We sought the biaxial strain in the (100) plane at which the mean nearest-neighbour distance of NiPt (P4/mmm) reaches 2.653 Å, within 0.002 Å, using r2SCAN-L calculations in VASP. Only the settings -1.2, 0, +1.2 and +2.4 % are accessible in the present set of runs.

We started at 0 %, which gives 2.637 Å.

At this stage the result was too low. It is known that stretching a crystal usually moves its atoms apart, so +1.2 % was chosen next, giving 2.653 Å. This lies within the tolerance, and the search for 2.653 Å ended after two runs.